Among 12 crystals that contain fluorine, I looked for one with a minimum direct gap of 8.61 eV (within 0.20 eV), calculating the candidates one after another with G0W0@PBEsol in VASP 6.6.1. These calculations start from structures that had already been relaxed with PBEsol.

For all candidates the mean atomic mass is known in advance, as shown in the following table.

```
candidate	structure	mean atomic mass (u)
CsF	rock salt	76.0
CaF2	fluorite	26.0
LiAgF2	R-3m	38.2
LiZnAlF6	P312	23.7
CsKNiF6	F-43m	38.3
NaF	P6_3/mmc	21.0
CsKHfF6	P3m1	51.6
RbF	rock salt	52.2
KF	rock salt	29.0
MgCd2F6	P-3m1	40.3
NaF	rock salt	21.0
LiF	rock salt	13.0
```

In earlier results for crystals that contain fluorine, those with a higher mean atomic mass have mostly had a smaller minimum direct gap, and this guides the choice here.

For the first candidate, CsKHfF6, the calculated minimum direct gap is 10.70 eV. As the result lies above the target, the search continues with CsF, where the mean atomic mass is higher at 76.0 u, and obtains 8.62 eV. Since this meets the target value 8.61 eV, the search is finished.